Screening crystals that contain gallium by density

Among 11 crystals that contain gallium, the aim is one with a density of 3.366 g/cm³, within 0.070 g/cm³. Candidates are calculated one after another with PET-OMat-S in UPET. Each candidate's mean atomic mass is known beforehand and listed here.

| candidate | mean atomic mass (u) |
|---|---|
| Ga8P3N5 (P3m1) | 45.05 |
| GaAlP2 (Pmmn) | 39.66 |
| Al2Ga2InSb5 (Cm) | 91.70 |
| Ga5Sb2P3 (R3m) | 68.51 |
| ScAl2GaN4 (Pm) | 28.08 |
| GaAlP2 (Pmc2_1) | 39.66 |
| AlGaIn4As2P4 (C222) | 69.14 |
| GaP (R-3m) | 50.35 |
| Mn3Zn2Ga (P4/mmm) | 60.88 |
| AlGaBN3 (P3m1) | 24.92 |
| CaGaSiH (P3m1) | 34.72 |

Among crystals that contain gallium, a higher mean atomic mass has mostly gone with a higher density in earlier results. That guided the choice here. The first candidate is Ga5Sb2P3, with a density of 4.665 g/cm³. The value is too high, so a lower mean atomic mass is needed. GaP, at 50.35 u, gives 3.968 g/cm³. The linear estimate from the last two results is a mean atomic mass of about 34.67 u. The closest remaining candidate is CaGaSiH, at 34.72 u, giving 3.349 g/cm³. This is the crystal in question. The search is finished after three runs.